Films that contain aluminium: a search by ionisation energy

Task: among 8 films that contain aluminium, find one with an ionisation energy of 5.804 eV, within 0.040 eV. Each candidate is calculated in turn with HSE06 in the unnamed plane-wave code. The geometries used here were relaxed with another method, r2SCAN.

We already have the band gap of each candidate from earlier calculations. They are listed below.

| candidate | crystal structure | film | band gap (eV) |
|---|---|---|---|
| Al3InBAs5(11-20) | R3m | 5.9 Å | 0.610 |
| AlGa4As5(11-20) | R3m | 8.0 Å | 1.677 |
| AlGa2InSb4(11-20) | R3m | 11.0 Å | 1.080 |
| GaAlN2(11-20) | R3m | 7.8 Å | 3.138 |
| AlGaIn3Sb5(11-20) | R3m | 9.0 Å | 1.295 |
| AlInP2(11-20) | R3m | 9.9 Å | 1.736 |
| Al3GaP2N2(11-20) | P3m1 | 7.0 Å | 2.325 |
| Al2CuAsSe2(100) | I-4m2 | 7.9 Å | 0.809 |

Earlier results for films that contain aluminium show that a larger band gap mostly goes with a higher ionisation energy. We use this to choose.

Al3InBAs5(11-20) is calculated first. Its ionisation energy is 5.021 eV.

Below the target. The next candidate, AlGa4As5(11-20), has a larger band gap of 1.677 eV. It gives 5.467 eV.

The last two results give a straight line. The target lies at a band gap of about 2.483 eV. Of the candidates left, Al3GaP2N2(11-20) is closest (2.325 eV). It gives 5.793 eV.

This crystal matches the target. The search ends.